To find the uniaxial strain along z at which the shortest interatomic distance of ScAl3 (Cu3Au type) is 2.887 Å, within 0.002 Å, I ran a series of calculations with PBE in the unnamed code. I should add that I can only run the calculations at -3, -2.4, -1.8, -1.2, -0.6 and 0 % and at nothing in between.

The first run, at 0 %, gave 2.904 Å.

Since the value was too high and stretching a crystal usually moves its atoms apart, the sensible next step was -1.2 %. It gave 2.886 Å. Since this lies within the tolerance, the search was complete after two runs.